Pressure as a control parameter for the mean nearest-neighbour distance of WMoN (R3m)

Aim of this experiment: find the pressure that brings the mean nearest-neighbour distance of WMoN (R3m) to 2.1356 Å (tolerance 0.0005 Å). Method: PBEsol, as implemented in VASP. Keep in mind that calculations are possible at 0, 1.5, 3, 4.5 and 6 GPa and at no other settings.

We start at 0 GPa and obtain 2.1412 Å.

Known from physics: pressure usually brings the atoms closer together. With the current value too high, the search moves to 3 GPa and obtains 2.1357 Å.

With this, the target of 2.1356 Å is met within the tolerance, and the search stops.